Target density for W2TeSe3 (Imm2): search over the biaxial strain in the (010) plane

The aim is to find the biaxial strain in the (010) plane at which W2TeSe3 (Imm2) has a density of 10.00 g/cm³, to within 0.03 g/cm³. Calculations use PBE+D3(BJ) in VASP. Calculations can be done at -3.6, -2.4, -1.2 and 0 % only.

The first run, at 0 %, gives 9.62 g/cm³. The last result is too low, and stretching a crystal usually lowers its density. The next setting is -1.2 %. It yields 9.81 g/cm³.

Drawing a straight line through the last two results gives about -2.4 %. At -2.4 %, the nearest setting, the result is 10.00 g/cm³. The target is met within the tolerance, and the search is complete.